For Pb3O4 (Pbam), we look for the strain along [010] under uniaxial stress at which the volume per atom comes to 16.87 Å³, within 0.02 Å³. Each run is a calculation with PBEsol in GPAW. Calculations are available only at the following settings: 0, +1.5, +3 and +4.5 %.

Our starting point is 0 %, which gives 16.57 Å³. The value so far is too low. Since stretching a crystal usually gives it more volume, the next setting should lie on the side this indicates, so we try +1.5 %. It gives 16.71 Å³. Taking the last two runs and joining them with a straight line, we expect the target at roughly +3.2 %. The closest available setting, +3 %, gives 16.87 Å³. This lies close enough to the target, and we stop here.